BaTe (rock salt): finding the thickness of a film with (110) faces that gives the wanted electron affinity

To find the thickness of a film with (110) faces at which the electron affinity of BaTe (rock salt) comes to 1.61 eV, give or take 0.03 eV, I did a series of PBE runs in SIESTA 5.4.2. Runs are possible at 4.9, 9.8, 14.7 and 19.7 Å and at no other settings.

I started at 19.7 Å, which gives 1.81 eV. Since the starting setting was already an extreme one and the result was too high, I could only move in one direction. The next run, with 14.7 Å, gives 1.74 eV. That step went the right way but not far enough, so I went further, to 9.8 Å. It gives 1.59 eV. This meets the target of 1.61 eV within the tolerance, and I stopped after three runs.